Memo: which of the crystals that contain tin meets the wanted band gap

Out of 11 crystals that contain tin, I want one whose band gap comes to 0.6 eV within 0.1 eV. The calculations use r2SCAN+D3(BJ) in the unnamed plane-wave code, and I do them for one candidate at a time. The mean atomic mass of each candidate is known in advance, as listed here.

```
candidate,structure,mean atomic mass (u)
In2AuSn2,C222,132.8
CdSnP2,I-42d,73.3
In2CdSnO6,P-6m2,55.7
ZnSnO2,P2_1/m,54.0
GeSn2Se5S,Cm,81.9
TiSn3O8,Immm,44.3
ZrSnS4,P-3m1,56.4
Si2Sn,Cm,58.3
HfSnS4,P-3m1,70.9
TiSn2Se2S4,C2/m,63.5
SnO2,Pbcn,50.2
```

Earlier results for crystals that contain tin show that those with a higher mean atomic mass mostly have a smaller band gap. This relation guides the choice among the candidates. The first calculation, for ZnSnO2, gives a band gap of 1.2 eV. That is too high, so the next candidate should have a higher mean atomic mass. I chose HfSnS4, whose mean atomic mass is 70.9 u. It gives 1.4 eV. The rule of thumb fails for HfSnS4, whose result is further from the target. I note that mean atomic mass is not decisive and go on. Since the result is above the target, I picked a crystal with a higher mean atomic mass: GeSn2Se5S, at 81.9 u. It gives 0.6 eV. The result meets the target value 0.6 eV, so this is the crystal I was looking for.